### Which of the crystals of space group R-3m has the wanted maximum zone-centre phonon frequency without LO shift?

Out of 11 crystals of space group R-3m, which one has a maximum zone-centre phonon frequency without LO shift of 616 cm⁻¹ (within 20 cm⁻¹)? To find out, we calculated the maximum zone-centre phonon frequency without LO shift for the candidates one after the other, using PBEsol in VASP. Earlier calculations give us the mean nearest-neighbour distance of each candidate, listed in the following table.

```json
[
  {"candidate": "K4CdP2", "mean nearest-neighbour distance (Å)": 2.893},
  {"candidate": "Sc4InN5", "mean nearest-neighbour distance (Å)": 2.244},
  {"candidate": "BaSnS2", "mean nearest-neighbour distance (Å)": 3.006},
  {"candidate": "InAuO2", "mean nearest-neighbour distance (Å)": 2.072},
  {"candidate": "Zr2CN", "mean nearest-neighbour distance (Å)": 2.305},
  {"candidate": "ZnSnN2", "mean nearest-neighbour distance (Å)": 2.223},
  {"candidate": "Ta2C", "mean nearest-neighbour distance (Å)": 2.166},
  {"candidate": "Al2AsP", "mean nearest-neighbour distance (Å)": 2.548},
  {"candidate": "Zr3Sn3N8", "mean nearest-neighbour distance (Å)": 2.111},
  {"candidate": "KCrO2", "mean nearest-neighbour distance (Å)": 2.173},
  {"candidate": "AlInCu2O4", "mean nearest-neighbour distance (Å)": 1.893}
]
```

Previous results for crystals of space group R-3m suggest that the mean nearest-neighbour distance and the maximum zone-centre phonon frequency without LO shift tend to move in opposite directions: a larger mean nearest-neighbour distance mostly means a lower maximum zone-centre phonon frequency without LO shift. We let this guide our choice.

First we calculated Sc4InN5: 639 cm⁻¹.

This is higher than we want, so we went to Zr2CN, whose mean nearest-neighbour distance of 2.305 Å is larger. We get 632 cm⁻¹.

Since this is within the tolerance of the target, we can stop here.